The question considered is which biaxial strain in the (001) plane brings the birefringence of SiC (zinc blende) to -0.013, with a tolerance of 0.004. It is answered by PBEsol calculations in VASP. Results exist for the settings 0, +1.5, +3 and +4.5 % only. Intermediate settings were not computed.

The search begins at 0 %, where the result is 0.000. A value that is too high at the outermost setting leaves only one direction open. This was the outcome of the first run, and the search continued with +1.5 %, which gave -0.021. No setting meets the tolerance. The target of -0.013 lies between the results for the neighbouring settings 0 % and +1.5 %, but neither is close enough. The closer of the two is +1.5 %, with -0.021. A straight line between the two results reaches the target at about +0.9 %.